### Adjusting the pressure to set the density of NbSnS2 (P6_3/mmc)

For NbSnS2 (P6_3/mmc), the aim was to find the pressure at which the density came to 5.801 g/cm³, to within 0.020 g/cm³. This was done by calculations with r2SCAN, using GPAW 26.7.0. No settings other than 0, 1.5, 3, 4.5 and 6 GPa could be used for the runs.

The first run, at 0 GPa, gave 5.452 g/cm³. The value obtained so far was too low. Since pressure raises the density, the next run used 1.5 GPa, which gave 5.552 g/cm³. The value had moved the right way but not far enough. The next run was made further along, at 4.5 GPa, and gave 5.731 g/cm³. A linear estimate from the last two runs placed the target near 5.7 GPa. The run was made at the nearest available setting, 6 GPa, and gave 5.813 g/cm³. This was within the tolerance: 6 GPa gave 5.813 g/cm³, and the target of 5.801 g/cm³ was reached after four runs.

The following table gathers all the runs in the order in which they were made.

| pressure (GPa) | density (g/cm³) |
|---|---|
| 0 | 5.452 |
| 1.5 | 5.552 |
| 4.5 | 5.731 |
| 6 | 5.813 |